## Strain along [110] under uniaxial stress needed for the target uniaxial stress of Si4GeC5 (I-4m2)

The task is to find the strain along [110] under uniaxial stress giving Si4GeC5 (I-4m2) a uniaxial stress of -5.824 GPa, to within 0.800 GPa. Runs are done with LDA in CP2K. Runs are possible only at -2.4, -1.2, +1.2 and +2.4 %.

At -2.4 %, the first run gives -7.737 GPa. The value so far is too low. Since more stretching needs more tensile stress, the next run used +1.2 %, which gave 4.091 GPa. Between -2.4 % and +1.2 % lies the target, so we run at -1.2 %. It gives -3.947 GPa. Neither -2.4 % nor -1.2 %, adjacent among the available settings, comes within tolerance of the target, although -5.824 GPa lies between their results. The nearer one is -1.2 % (-3.947 GPa). Interpolating linearly, the target would be reached at about -1.8 %.

The runs described above are collected below in the order they were carried out.

| strain (%) | uniaxial stress (GPa) |
|---|---|
| -2.4 | -7.737 |
| 1.2 | 4.091 |
| -1.2 | -3.947 |